Determination of the strain along [010] under uniaxial stress that gives BaSrHf2O6 (P4/mmm) a specified mean nearest-neighbour distance

The question considered here is the strain along [010] under uniaxial stress at which BaSrHf2O6 (P4/mmm) attains a mean nearest-neighbour distance of 2.2380 Å, with a tolerance of 0.0004 Å. Calculations with r2SCAN, carried out in the unnamed code, are used to answer it. Calculations are available only at -2, -1, 0, +1 and +2 %.

Starting at 0 %, the calculation gives 2.2362 Å. Stretching a crystal usually moves its atoms apart, as is known. As the value so far is too low, the search continues with +2 %, which produces 2.2380 Å. The value is thus close enough to the target of 2.2380 Å, and the search concludes.